**Density of TaWMo2Se8 (Cm) as a function of strain along [010] under uniaxial stress**

TaWMo2Se8 (Cm): the strain along [010] under uniaxial stress that gives a density of 8.58 g/cm³ within 0.01 g/cm³ is sought. Each run uses GFN1-xTB in tblite 0.8.0. The available settings are 0, +0.75, +1.5 and +2.25 %, and no others can be run.

At 0 % the result is 8.62 g/cm³. Current result: too high. Because stretching a crystal usually lowers its density, +1.5 % is the setting to try next. The run gives 8.53 g/cm³. Straight-line estimate: +0.67 %. Next run at +0.75 %, the nearest available, returns 8.58 g/cm³. The target is met within tolerance after three runs. No further runs.